At what strain along [1-100] under uniaxial stress does the minimum direct gap of AlN (wurtzite) reach 4.059 eV, within 0.010 eV? Calculations with PBEsol in GPAW answer this. The choice of setting is limited to -1.2, 0, +1.2 and +2.4 %.

Start at +2.4 %. This gives 3.878 eV. The result is too low, and the first run sat at the edge of the range. So only one direction is left. Running +1.2 % gives 3.974 eV. A linear estimate from the last two points gives about +0.1 %. We run the closest available setting, 0 %, and get 4.063 eV. Close enough to the target of 4.059 eV. The search ends after three runs.